Crystals of space group C2 that contain oxygen: locating a crystal with a chosen maximum zone-centre phonon frequency without LO shift

This search covers 12 crystals of space group C2 that contain oxygen. We seek a maximum zone-centre phonon frequency without LO shift of 1047 cm⁻¹ within 10 cm⁻¹. Each candidate is calculated in turn with PBEsol in the unnamed code.

Known values of bulk modulus from earlier calculations:

```
candidate  bulk modulus (GPa)
LuYSi2O7                  148
Ge2CO6                     74
Y2TaNbO8                  160
LaYTa2O8                  152
YScTa2O8                  169
SiC3O8                     89
LuYTa2O8                  168
LuInSi2O7                 154
Si2SnO6                    29
Si3CO8                     33
Ge3CO8                     36
Sn3CO8                    115
```

Among crystals of space group C2 that contain oxygen, those with a higher bulk modulus mostly have a lower maximum zone-centre phonon frequency without LO shift, according to earlier results. The search uses this trend.

We start with Ge3CO8. It gives 1066 cm⁻¹. Since the value is too high, we try Ge2CO6. Its bulk modulus of 74 GPa is higher. The result is 1043 cm⁻¹. It meets the target within the tolerance. The search ends after two runs.